The question here is at which biaxial strain in the (010) plane the mean nearest-neighbour distance of Ba3SrCu4O8 (Cm) reaches 2.1366 Å, within 0.0030 Å, and we answer it with optPBE-vdW calculations in VASP. What we have to work with is a fixed set of settings, namely 0, +1, +2 and +3 %.

Our opening run at 0 % yields 2.0823 Å. What we have so far is too low. Physics helps here: stretching a crystal usually moves its atoms apart. Following that, the next setting is +1 %, and it gives 2.1000 Å. From the last two runs, a straight line suggests about +3.1 %. So +3 % is next, being the nearest we have, and it comes out at 2.1350 Å. That result is within the tolerance, and the search ends.